For SnO2 (rutile), the aim is a volume per atom of 12.79 Å³, within 0.04 Å³. The biaxial strain in the plane normal to [001] is varied, and each setting is calculated with PBE in the unnamed code. Calculations are available only at -2.95, -2.02, 0 and +1.36 %.

The first setting tried is 0 %. It gives 12.58 Å³. So far the value is too low. The relevant fact is that stretching a crystal usually gives it more volume. Accordingly, +1.36 % is tried next. Its result is 12.81 Å³. With this value the target is reached within the tolerance. The search is complete.